The aim is to find the pressure at which the lattice parameter a of AlB7N8 (Imm2) reaches 2.564 Å, within 0.001 Å. This is determined by calculations with PET-OMat-S+D3(BJ) in UPET. Results may be obtained at 0, 2, 4 and 8 GPa, but not at intermediate or other settings.

The first run, at 8 GPa, gives 2.554 Å. At this stage the result was too low. It is known that pressure usually shortens the lattice parameters. Accordingly, the search moved to 4 GPa, where the calculated value was 2.564 Å. This meets the target: at 4 GPa the value is 2.564 Å, after two runs.